The aim here is to find the biaxial strain in the (010) plane at which the minimum direct gap of Al8AsP7 (Cm) reaches 0.433 eV, within 0.010 eV. This is done with calculations using PBEsol in GPAW 26.7.0. It should be kept in mind that runs are possible only at -1, 0, +1 and +2 %.

At 0 %, the first calculation gives 0.556 eV. This is higher than the target. To see which direction helps, a second run is made at +2 %, with a result of 0.327 eV. Drawing a straight line through the last two results puts the target at about +1.1 %. The closest available setting is +1 %, and there the value is 0.437 eV. Since this lies within the tolerance, no further runs are needed.

The following table gathers every run from this section, listed in the order they were made.

```
strain (%),minimum direct gap (eV)
0,0.556
2,0.327
1,0.437
```